To find the biaxial strain in the (10-10) plane at which GaInP2 (R3m) has a volume per atom of 24.13 Å³ within 0.05 Å³, runs at several settings are calculated with GFN1-xTB in tblite 0.8.0. Calculations are available only at -3.6, -2.4, -1.2 and 0 %.

The calculation at −2.4 %, the first in the series, gives 23.44 Å³.

The value found up to this point is too low. Stretching a crystal usually gives it more volume, so the search moves to −1.2 %, where the result is 23.78 Å³.

A linear estimate from the two latest runs gives about 0.0 %. Running at 0 %, the closest available setting, yields 24.12 Å³.

The target is reached within the tolerance, and the search finishes here.